Comparing crystals that contain iridium against a target density of states near the Fermi level

This brief searches 9 crystals that contain iridium for one whose density of states near the Fermi level is 1.027 states/eV per atom, to within 0.030 states/eV per atom. Each candidate is calculated in turn with r2SCAN, using the unnamed plane-wave code. All geometries had been relaxed with PBE prior to the calculations reported here. The table below lists the mean atomic mass of each candidate, which is already known.

| candidate | mean atomic mass (u) |
|---|---|
| Cu3Ir (R-3m) | 95.7 |
| Co3Ir (R-3m) | 92.3 |
| Ni3IrSi2Ge2 (I4mm) | 71.2 |
| NiPtIr3Si5 (P4mm) | 97.1 |
| NbCo3Ir3Mo (Pm) | 117.8 |
| AuIrMo6 (Pm-3) | 120.6 |
| Al4CuIr (R-3m) | 60.6 |
| IrMoO5 (Amm2) | 52.6 |
| IrWO5 (Amm2) | 65.2 |

Within crystals that contain iridium, those with a higher mean atomic mass have mostly shown a higher density of states near the Fermi level in earlier results, and this guides the search.

1. The first candidate is Cu3Ir, and its density of states near the Fermi level comes out as 0.574 states/eV per atom.
2. The result lies below the target. The next candidate therefore has a higher mean atomic mass: AuIrMo6, at 120.6 u, which gives 1.033 states/eV per atom.

With this result, the search has found its crystal after two runs.